For YSc5InN7 (Cm), which biaxial strain in the (001) plane gives an in-plane stress of -9.096 GPa, within 0.800 GPa? We answer this with calculations in UPET, using PET-OMAD-S. Calculations can be run only at the following settings: -2, -1, +1 and +2 %.

The search starts at -1 %. The result there is -4.288 GPa.

So far the result is too high. Given that more stretching needs more tensile stress, the setting on the side indicated is -2 %, and it yields -8.952 GPa. Since this is close enough to -9.096 GPa, the search ends at this point.